### Finding the strain along [001] under uniaxial stress that gives ScGaIn2N4 (Cmmm) the wanted minimum direct gap

We want to find the strain along [001] under uniaxial stress at which ScGaIn2N4 (Cmmm) has a minimum direct gap of 0.44 eV, give or take 0.01 eV. To find it, we run PBE in VASP 6.6.1. The set of possible runs is limited to 0, +0.75, +1.5 and +2.25 %.

Starting at +0.75 %, the result is 0.48 eV. We're above the target, and from one run we can't see which way to go. The next run, at 0 %, gives 0.52 eV. Using a straight line through the two latest runs, we'd expect the target at about +1.50 %. We run the nearest setting, +1.5 %, and get 0.44 eV. That meets the target of 0.44 eV within the tolerance. The search took three runs in total.